For SiGeP2 (single layer), the share of Ge replaced by Sn is sought at which the band gap comes to 1.361 eV, with a tolerance of 0.020 eV. Each run is a PBEsol calculation in GPAW. Calculations are available only at 0, 33.3, 66.7, 83.3 and 100 %.

Beginning at 33.3 %, the calculation returns 1.483 eV. A value above the target after one run leaves the direction open, so the next run is placed at 66.7 %. The result is 1.350 eV. This satisfies the tolerance around the target 1.361 eV, and the search concludes after two runs. Interpolation between the runs places the exact value of 1.361 eV at about 63.9 %.